## Zn2NiCu (Pmmm): setting the strain normal to the plane by biaxial strain in the (010) plane

The goal is the biaxial strain in the (010) plane at which Zn2NiCu (Pmmm) has a strain normal to the plane of -2.1 %, to within 0.4 %. Runs use PBE in the unnamed plane-wave code. Runs are restricted to -2.4, -1.2, +1.2 and +2.4 %, and no other settings can be requested.

Starting at -2.4 %, the result is 4.2 %. The current result is too high, and a crystal that is stretched in a plane usually gets thinner across it. The search therefore moves to -1.2 % and obtains 2.2 %. The last two runs, joined by a straight line, point to about +1.4 %. The closest setting we can use is +1.2 %, giving -1.9 %. With this result inside the tolerance, the search is complete.